**A screen of crystals of space group P3m1 by effective electron mass**

The goal was to find, among 14 crystals of space group P3m1, a crystal with an effective electron mass of 0.12 mₑ, give or take 0.03 mₑ. Candidates were calculated one by one with PBE in CP2K. All crystal structures had been relaxed beforehand using PBEsol. The table below shows the band gap for every candidate, taken from earlier calculations.

| candidate | band gap (eV) |
|---|---|
| Zn5PbS6 | 0.52 |
| Y3ScGa4In4N12 | 1.27 |
| MgZn5S6 | 2.24 |
| Si2SnCO8 | 2.66 |
| ScBi3O6 | 1.48 |
| Al2Ga6As7P | 0.67 |
| AlGaIn6N8 | 0.37 |
| ZnCdHgS3 | 0.57 |
| YAl3In2N6 | 1.16 |
| Al4GaInAs6 | 0.68 |
| Pb3TeSeS | 0.42 |
| Zn6CdHgS8 | 0.91 |
| Y4AlGaAs6 | 0.56 |
| GeSiC2 | 2.18 |

This rule held for crystals of space group P3m1 in earlier results: those with a larger band gap mostly had a larger effective electron mass. It shaped the order of the search.

The calculation for AlGaIn6N8, the first candidate, gave 0.05 mₑ. Too low, and the search moved to a larger band gap, choosing Y4AlGaAs6 (0.56 eV), which gave 0.11 mₑ. With that result, the search had found its crystal after two runs.